Which of the crystals that contain zinc has the wanted volume per atom

Which of these 10 crystals that contain zinc reaches a volume per atom of 14.1 Å³ within 0.6 Å³? Running them in turn with PBEsol in GPAW. Known mean atomic mass for each candidate:

| candidate | mean atomic mass (u) |
|---|---|
| ZnCdO2 (P-4m2) | 52.4 |
| ZnPbSbAs (I2_12_12_1) | 117.3 |
| ZnSn5BiAsP2 (Amm2) | 100.5 |
| LiZn2 (P6/mmm) | 45.9 |
| Zn2SnPbSb2As2 (C2) | 106.3 |
| MgZn2CdO4 (Amm2) | 41.4 |
| Hf4ZnAu (C2/m) | 162.7 |
| Zn3HgSeS3 (P3m1) | 71.5 |
| ZnBe3Cd2Te3Se3 (P31m) | 78.1 |
| ZnCu2PbS4 (Pmn2_1) | 66.0 |

Among crystals that contain zinc, earlier results link a higher mean atomic mass to a larger volume per atom in most cases. The choice follows this.

Run 1 is Zn3HgSeS3. Its volume per atom comes out at 21.5 Å³.

Over target, so lower mean atomic mass next. Candidate MgZn2CdO4, mean atomic mass 41.4 u. Result: 13.4 Å³.

From the last two results, a straight line points to a mean atomic mass of about 44.0 u. Ran LiZn2 (45.9 u): 14.4 Å³.

This is the crystal we were looking for. The search ends.